# Screening crystals of space group Cm for a chosen transverse speed of sound

Runs with PET-MAD-S 1.6 in UPET 0.3.1 are used to find a crystal with a transverse speed of sound of 2.38 km/s, within 0.10 km/s. There are 10 crystals of space group Cm to choose from, and they are calculated one at a time.

For each candidate, the mean nearest-neighbour distance is already known from previous calculations. The table collects these values.

```
candidate,mean nearest-neighbour distance (Å)
AlGa3Bi3P,2.56
AlGa4P4N,2.19
Cu5TeS4,2.26
Ba4CdSnAs4,2.94
Cu2GeS3,2.24
ScHfVW2Mo,2.80
Zr3Hf2TiN6,2.23
MoAsP,2.48
ScAl4GaN6,1.91
Zr3NbMo2N6,2.21
```

The choice of candidates is guided by earlier results. For crystals of space group Cm, those with a larger mean nearest-neighbour distance mostly have a lower transverse speed of sound. A first calculation for Cu5TeS4 yields a transverse speed of sound of 1.92 km/s. Too low a value calls for a smaller mean nearest-neighbour distance. The next candidate is AlGa4P4N, at 2.19 Å. The result is 3.78 km/s. By a straight line through the last two points, the target lies near a mean nearest-neighbour distance of 2.24 Å. Of the candidates left, Cu2GeS3 is closest, with 2.24 Å. It yields 2.36 km/s. At 2.36 km/s, Cu2GeS3 is within the tolerance. The search stops here.